This search covers 10 crystals that contain nitrogen. The goal is a net spin moment per atom of 1.328 μB within 0.040 μB, and candidates are calculated one after another using optB88-vdW in VASP 6.6.1. The structures used here were first relaxed with PBEsol. The tabulated values were then calculated on those fixed structures.

For each candidate we already have the density of states near the Fermi level from previous calculations, as listed here:

| candidate | structure | DOS within 0.2 eV of the Fermi level (states/eV per atom) |
|---|---|---|
| Mn3Co3Ni2N2 | P-4m2 | 1.0 |
| VNF | Cmmm | 0.4 |
| Mn2Fe2N | Cmmm | 1.3 |
| Mn3Co3Ni2N2 | Pmmm | 1.0 |
| AlRuN2 | P-4m2 | 0.7 |
| NbCrCN | R3m | 0.4 |
| Fe2N | P-31m | 1.1 |
| Mn3AlN | Pm-3m | 0.6 |
| VAlN2 | P-4m2 | 0.6 |
| Mn3Co3Ni2N2 | P4mm | 1.2 |

Among crystals that contain nitrogen, a higher density of states near the Fermi level has mostly gone with a larger net spin moment per atom in earlier results, and this guides which candidate to try next.

The first candidate is Mn3Co3Ni2N2 (Pmmm), and its net spin moment per atom comes out at 1.104 μB. Too low. We move to a crystal with a higher density of states near the Fermi level, namely Mn3Co3Ni2N2 (P4mm) (1.2 states/eV per atom), which gives 1.087 μB. The rule of thumb failed for Mn3Co3Ni2N2 (P4mm), whose result moved away from the target. Density of states near the Fermi level is only part of the picture, and the search goes on. To bring the value up toward the target, we try a higher density of states near the Fermi level. Mn2Fe2N, at 1.3 states/eV per atom, gives 1.310 μB. This is close enough to the target, and the search among the candidates ends here after three runs.